Which of 10 crystals that contain barium has a maximum zone-centre phonon frequency without LO shift of 794 cm⁻¹, within 20 cm⁻¹? We calculate the maximum zone-centre phonon frequency without LO shift for one candidate at a time, with SevenNet-0 in SevenNet 0.13.0.

The table lists the volume per atom of each candidate as obtained in earlier calculations.

```
candidate               volume per atom (Å³)
Ba2ZrTaO6 (Fm-3m)                     14.772
Ba4ZrHfNb2O12 (P4/mmm)                14.777
Ba2NbO4 (I4/mmm)                      16.773
BaGa2 (P6/mmm)                        29.744
BaSnO2F2 (R3m)                        15.252
Ba2SrSn3O9 (P4/mmm)                   14.423
BaMnAsP (I4/mmm)                      22.535
Ba4CdHgSn2 (R-3m)                     38.408
Ba2ZrTaO6 (P4/mmm)                    14.798
BaCaHf2O6 (I-42m)                     13.960
```

In earlier results for crystals that contain barium, the maximum zone-centre phonon frequency without LO shift is mostly lower where the volume per atom is larger. This is used to pick candidates.

The first calculation, for Ba2ZrTaO6 (P4/mmm), gives 563 cm⁻¹. Too low. We move to a smaller volume per atom and take BaCaHf2O6 (13.960 Å³), which gives 781 cm⁻¹. This crystal fits the target within tolerance, so the search stops here.